## Searching crystals that contain aluminium for a given volume per atom

The task is to find, among 11 crystals that contain aluminium, one whose volume per atom is 17.14 Å³ to within 0.30 Å³. Each candidate is calculated separately with HSE06 in the unnamed code. For all candidates, the mean atomic mass is known in advance:

```
candidate           mean atomic mass (u)
AlB2SbAsP (Cm)                      46.0
AlAg (P-3m1)                        67.4
AlGaCu2O4 (R-3m)                    36.0
Li3AlGa2O6 (P-31m)                  23.6
AlInSe2 (P4/mmm)                    74.9
TaAl5 (R32)                         52.6
AlMoO4 (Cmmm)                       31.2
Al5Cu (Pmmm)                        33.1
AlGaPN (I-4m2)                      35.4
Al3Pt (Cu3Au type)                  69.0
Mn2Al (I4/mmm)                      45.6
```

Among crystals that contain aluminium, a higher mean atomic mass mostly goes with a larger volume per atom, according to earlier results. We use this to choose the next candidate.

The search starts with Li3AlGa2O6, which gives 8.73 Å³.

The value falls short of the target, which points to a crystal with a higher mean atomic mass. TaAl5 has 52.6 u, and its calculation gives 16.10 Å³.

The result is below the target. We therefore turn to a crystal with a higher mean atomic mass, namely AlAg (67.4 u), and obtain 16.98 Å³.

No further crystals need to be checked, since this one is within the tolerance of the target.